Which of 11 crystals of the CsCl type has a longitudinal speed of sound of 4.549 km/s, within 0.070 km/s? We calculate the longitudinal speed of sound with EAM in LAMMPS, one candidate at a time. Earlier calculations give the mean nearest-neighbour distance for every candidate, as shown in the following table.

```
candidate  mean nearest-neighbour distance (Å)
WMo                                      2.744
FeCo                                     2.454
TiNi                                     2.639
TaMo                                     2.790
TaFe                                     2.620
TaW                                      2.793
AlCo                                     2.422
TiMo                                     2.771
AlNi                                     2.453
AgMo                                     2.774
ZrCu                                     2.763
```

When we look at earlier results for crystals of the CsCl type, a larger mean nearest-neighbour distance tends to go with a lower longitudinal speed of sound. That gives us a sensible way to choose. First up is TiMo, for which we obtain 6.327 km/s. We are above the target, so we go to TaW, whose mean nearest-neighbour distance of 2.793 Å is larger. This gives 4.590 km/s. We are now close enough to the target of 4.549 km/s, and this crystal is the one we wanted.